This section locates, by PBEsol calculations in VASP, the strain along [010] under uniaxial stress for which the volume per atom of Sr2NbRuO6 (C2/m) equals 12.28 Å³ within 0.01 Å³. Calculations are available only at -2, -1, 0, +1 and +2 %.

The calculation at -2 %, the starting point, gives 12.26 Å³.

It is known that stretching a crystal usually gives it more volume. As the result was too low, the search moved to -1 % and obtained 12.31 Å³. Between -2 % and -1 %, two adjacent settings, the result passes through 12.28 Å³ without either run falling within the tolerance. The search thus ends without a match. The nearest result, 12.26 Å³, belongs to -2 %, and interpolation places the target at about -1.6 %.